**Search over biaxial strain in the (110) plane for a chosen volume per atom in ZnGeP2 (I-42d)**

This section records a search for the biaxial strain in the (110) plane that brings the volume per atom of ZnGeP2 (I-42d) to 19.93 Å³, with a tolerance of 0.02 Å³. All runs use HSE06 in VASP. Calculations are available only at the following settings: -1.5, -1, -0.5 and 0 %.

A first calculation at 0 % gives 20.09 Å³. It is known that stretching a crystal usually gives it more volume. With the current value too high, the next run therefore uses -0.5 % and returns 19.93 Å³. This is within the tolerance, and the search ends after two runs.